We ask at which biaxial strain in the (100) plane the strain normal to the plane of ZrTiO4 (Cmmm) reaches -1.1 %, within 0.1 %, and answer with rigid-ion Morse calculations in LAMMPS 22 Jul 2025. Runs are available at -1.6, -0.8, +0.8 and +1.6 % and at no other setting.

We start at -0.8 % and obtain 0.6 %.

The value so far is too high. Since a crystal that is stretched in a plane usually gets thinner across it, the search moves to +1.6 %, which gives -1.1 %.

The result lies within the tolerance, which ends the search after two runs.